Problem: at which biaxial strain in the (010) plane does the density of Tl2CO3 (C2/m) reach 7.077 g/cm³, within 0.020 g/cm³? Calculations with r2SCAN in VASP answer this. Runs can be carried out at 0, +1.5, +3 and +4.5 % and at no other setting.

First run: 0 %, result 7.497 g/cm³. The value so far is too high. Since stretching a crystal usually lowers its density, the next run uses +1.5 %. It gives 7.364 g/cm³.

A straight line through the last two runs reaches the target at about +4.7 %. The nearest available setting is +4.5 %, which gives 7.087 g/cm³. The tolerance is met, so no further run is needed.